For SiO2 (P4_12_12), we seek the pressure at which the minimum optical phonon frequency comes to 80.12 cm⁻¹ within 2.00 cm⁻¹, using PET-OMAD-S calculations in UPET. Calculations are available only at 0, 1.5, 3 and 6 GPa, so the answer must be chosen from these settings.

A first calculation at 0 GPa yields 38.68 cm⁻¹. A value below the target at the extreme first setting leaves only the settings on one side. Of these, 3 GPa comes next and yields 70.25 cm⁻¹. A further step in the same direction, to 6 GPa, gives 79.83 cm⁻¹, the last one having fallen short of the target. This agrees with the target of 80.12 cm⁻¹ within the tolerance, so the search ends after three runs.